**Screening crystals of space group P3m1 that contain arsenic for a target mean nearest-neighbour distance**

Which of 10 crystals of space group P3m1 that contain arsenic has a mean nearest-neighbour distance of 2.68 Å, within 0.02 Å? Candidates are calculated one at a time with MACE-MPA-0 in MACE. The mean atomic mass of each candidate is already known:

```
candidate	mean atomic mass (u)
GaIn3Sb2As2	101
MnWAsP	86
AlGa2BAs2N2	44
Al4B4Sb5As3	62
AlGa2InAs2N2	57
Al5Ga5As2C6	39
ZnSnAsP	72
ZnGeAsP	61
EuZn2AsP	78
ZnPbAsP	95
```

Among crystals of space group P3m1 that contain arsenic, earlier results show that a higher mean atomic mass mostly goes with a larger mean nearest-neighbour distance. This guides the choice of candidates.

The first candidate is ZnPbAsP, with a mean nearest-neighbour distance of 2.53 Å.

Too low. A candidate with a higher mean atomic mass is next, GaIn3Sb2As2 (101 u), which gives 2.68 Å.

The search stops here, since this crystal matches 2.68 Å.